Screening hafnium-doped crystals for a target value of maximum gap near the Fermi level

Which of 9 hafnium-doped crystals has a maximum gap near the Fermi level of 0.86 eV, within 0.09 eV? Calculations with PBE in GPAW answer this, one candidate at a time.

The table below gives the distance to the site's neighbours of every candidate, taken from earlier calculations.

| candidate | crystal structure | defect | mean distance to neighbours (Å) |
|---|---|---|---|
| ScAl3N4 | Cm | Hf-doped, cell of 32 atoms | 2.0759 |
| Ba2TiSnO6 | Fm-3m | Hf-doped, cell of 40 atoms | 2.1066 |
| Zr2SiGeO8 | I-4 | Hf-doped, cell of 24 atoms | 2.2090 |
| YAgF4 | R-3m | Hf-doped, cell of 24 atoms | 2.1570 |
| Li2TaNbS6 | Pmc2_1 | Hf-doped, cell of 40 atoms | 2.5419 |
| BaSrTi2O6 | P4mm | Hf-doped, cell of 30 atoms | 2.0837 |
| YSc2InN4 | I-4m2 | Hf-doped, cell of 32 atoms | 2.2541 |
| NaNbO3 | R3c | Hf-doped, cell of 30 atoms | 2.0333 |
| VGaC2 | R3m | Hf-doped, cell of 28 atoms | 2.1669 |

Earlier results for hafnium-doped crystals show that those with a larger distance to the site's neighbours mostly have a smaller maximum gap near the Fermi level. This guides the choice among the candidates.

We begin with Hf-doped Li2TaNbS6, for which the calculation gives 0.25 eV.

This is too low, so a crystal with a smaller distance to the site's neighbours comes next: Hf-doped YSc2InN4, whose distance to the site's neighbours is 2.2541 Å. It gives 0.82 eV.

That agrees with 0.86 eV within the tolerance, so this crystal is the one we were looking for.